**Target Debye temperature of SiGe (zinc blende): search over share of Si replaced by Sn**

Which share of Si replaced by Sn gives SiGe (zinc blende) a Debye temperature of 450 K, within 10 K? This is determined with PBEsol in GPAW 26.7.0. Calculations can be run at 0, 25, 50, 75 and 100 % only.

First run at 50 %: 327 K.
The result lies below the target, and a single run gives no direction. The run at 0 % gives 450 K.
That is close enough to the target, so the search stops here.